**Target density of CdGeN2 (P3m1) and the corresponding biaxial strain in the (0001) plane**

This memo sets out a search for the biaxial strain in the (0001) plane giving CdGeN2 (P3m1) a density of 6.104 g/cm³ within 0.010 g/cm³, using PBE calculations in SIESTA. The settings that can be calculated are 0, +1, +2 and +3 %. Values in between cannot be run.

We began at 0 %, which gives 6.196 g/cm³. It is known that stretching a crystal usually lowers its density. As the present value is too high, the next run uses +1 %, which returns 6.106 g/cm³. The value falls within tolerance, which concludes the search after two runs.